Candidate by candidate, PBEsol calculations in VASP 6.6.1 test 11 crystals with the Heusler structure for a minimum optical phonon frequency within 3 cm⁻¹ of 97 cm⁻¹.

From earlier calculations, the mean nearest-neighbour distance of each candidate is known. The values are as follows.

| candidate | mean nearest-neighbour distance (Å) |
|---|---|
| AlNi2Ag | 2.541 |
| Sc2ZnGa | 2.859 |
| LiGa2Ni | 2.523 |
| NbAgRu2 | 2.695 |
| MnNi2Hg | 2.586 |
| NbGaNi2 | 2.558 |
| LiGa2Pd | 2.635 |
| LiAl2Cu | 2.593 |
| LiGa2Pt | 2.636 |
| CuAg2Sn | 2.806 |
| Cs2BrCl | 3.608 |

For crystals with the Heusler structure, earlier results link the two properties in opposite directions: where the mean nearest-neighbour distance is larger, the minimum optical phonon frequency is mostly lower. That pattern steers the search.

1. First up is NbGaNi2, yielding 128 cm⁻¹.
2. That is too high, so we pick a crystal with a larger mean nearest-neighbour distance: CuAg2Sn, with 2.806 Å. It gives 96 cm⁻¹.

The result meets the target of 97 cm⁻¹, so this crystal is the answer.